Using UPET 0.3.1 with PET-MAD-S 1.6, the elastic constant C11 was computed candidate by candidate to find which of 9 crystals that contain gallium comes to 123.99 GPa within 4.00 GPa. Each candidate's formation energy has been obtained in earlier calculations. The values are summarised in the following table.

```
candidate   structure  formation energy (eV/atom)
YGa2           P6/mmm                     -0.7766
AlGa4As3N2        R3m                     -0.3012
Y3GaP4          Pm-3m                     -1.3011
Al2GaInSe6         R3                     -0.7202
GaIn2As2P        P3m1                     -0.3720
Ga2In2N3F3         R3                     -1.2152
AlGaInAs3        P3m1                     -0.4446
GaBi           P4/mmm                      0.2367
GaBBi2           P3m1                      0.5100
```

For crystals that contain gallium, earlier results indicate that the elastic constant C11 is mostly lower where the formation energy is higher. This relation was used to choose candidates.

Calculation starts with AlGaInAs3, which gives 110.30 GPa.

Since the value falls short, a candidate with a lower formation energy comes next. That is Al2GaInSe6 (-0.7202 eV/atom), which gives 125.83 GPa.

The search thus ends with this crystal, which meets the target within the tolerance.